This search looked among 14 crystals of space group Pc for one with a minimum direct gap of 2.93 eV, within 0.10 eV, calculating one candidate after another with PBE in VASP 6.6.1. For each candidate the formation energy was known from earlier calculations, as listed in the following table.

| candidate | formation energy (eV/atom) |
|---|---|
| Mg2SiSnN4 | -0.7204 |
| NaLiAl2O4 | -2.6497 |
| ZrSnO4 | -2.5102 |
| Mg2SiGeN4 | -0.8839 |
| HfGeO4 | -2.5550 |
| LuTaO4 | -3.2747 |
| CsRbBr8 | -0.8972 |
| Cd2SiGeN4 | -0.2486 |
| TaBiP4O10 | -1.7088 |
| HfSnS4 | -0.7867 |
| HfWO5 | -2.6559 |
| CsRbI8 | -0.8172 |
| ZrTiO4 | -3.2400 |
| Cd2SiSnN4 | -0.1084 |

Among crystals of space group Pc, earlier results had shown that the minimum direct gap was mostly smaller where the formation energy was higher. The candidates were picked with this in mind.

First, HfGeO4 was calculated: 3.41 eV. Being too high, the result pointed to a higher formation energy. TaBiP4O10 (-1.7088 eV/atom) was calculated next and gave 1.40 eV. A linear estimate from the last two results pointed to a formation energy of about -2.3529 eV/atom. The nearest remaining candidate was ZrSnO4 (-2.5102 eV/atom), which gave 2.90 eV. The search closed with ZrSnO4, whose value of 2.90 eV met the target of 2.93 eV.